Among 11 crystals of space group I-4 that contain phosphorus, we seek one with a formation energy of −0.260 eV/atom to within 0.030 eV/atom, calculating the formation energy with HSE06 in VASP for one candidate at a time. The volume per atom of each candidate, known from earlier calculations, is listed below.

```
candidate,volume per atom (Å³)
Cd2SnPbP4,26.182
ScZn2PN4,11.381
ZnAgPO4,14.013
ZnBeGeSnP4,19.945
Zn2InPN4,11.556
Zn2GaPN4,10.622
InB4Sb4P,18.820
Zn2AlPN4,10.382
Cd2SiSnP4,23.276
Zn2GeSnP4,21.405
Be2SiGeP4,16.911
```

Earlier results for crystals of space group I-4 that contain phosphorus indicate that those with a larger volume per atom mostly also have a higher formation energy, and this trend guides the choice of candidates.

1. For the first candidate, Cd2SiSnP4, the calculated formation energy is −0.201 eV/atom.
2. The result is above the target, so Zn2GeSnP4, with a smaller volume per atom of 21.405 Å³, is calculated next and gives −0.256 eV/atom.

This crystal therefore meets the criterion of −0.260 eV/atom, and the search concludes after two runs.